The question was at which biaxial strain in the (0001) plane the band gap of Ga4SeS3 (P3m1) reached 2.5 eV, within 0.1 eV. I answered it with calculations using PBE0@PBE in GPAW 26.7.0. All structures had been relaxed with PBE+D3(BJ) first, and the calculations here were done on those. The calculations could only be run at -0.75, 0, +0.75 and +1.5 %.

I started at 0 %, which gave 2.8 eV. Too high, and one point was not enough to know the direction. A second run at -0.75 % gave 2.9 eV. The result moved the wrong way, so the next setting was +0.75 %, on the opposite side. It gave 2.7 eV. The last step had gone the right way but not far enough, so the next run was at +1.5 %, further on. It gave 2.5 eV. That matched the target of 2.5 eV within the tolerance, so I stopped.